There are 12 crystals that contain aluminium. We need one with a minimum direct gap of 0.812 eV within 0.100 eV. Each candidate is run separately with PBEsol in VASP.

The candidates and their volume per atom, as found in earlier calculations, are as follows.

| candidate | structure | volume per atom (Å³) |
|---|---|---|
| Al2H2C | I-4m2 | 12.674 |
| Al2GaSb2P | Cm | 25.804 |
| Al3Ga5As4P4 | Cm | 21.464 |
| AlTlAg2S4 | I-4 | 22.713 |
| AlB2N3 | Cc | 8.918 |
| Al2Ga3InN6 | R3 | 11.653 |
| LuYAl2O6 | R3 | 11.126 |
| Al6As5P | Pm | 22.487 |
| Al3In2As5 | Imm2 | 24.877 |
| BaHfAl2O6 | P2_1/m | 13.686 |
| AlAgO2 | Pna2_1 | 12.558 |
| AlIn4AsP4 | R3m | 24.878 |

Guide for the choice: among crystals that contain aluminium, a larger volume per atom has mostly come with a smaller minimum direct gap in earlier results. Start: AlAgO2, with a minimum direct gap of 0.959 eV. Too high. Next is a crystal with a larger volume per atom: BaHfAl2O6, at 13.686 Å³. It gives 2.262 eV. The result for BaHfAl2O6 moved away from the target, against the rule of thumb. The volume per atom does not decide alone. The search continues. Since the value is too high, the search moves to a larger volume per atom and takes Al6As5P (22.487 Å³), which yields 1.306 eV. Too high, so we look for a larger volume per atom. AlIn4AsP4 has 24.878 Å³. It gives 0.503 eV. A straight line through the last two results puts the target at a volume per atom of about 23.958 Å³. Of those left, Al3In2As5 comes nearest (24.877 Å³). It gives 0.862 eV. The target was 0.812 eV. This crystal meets it, so the search stops.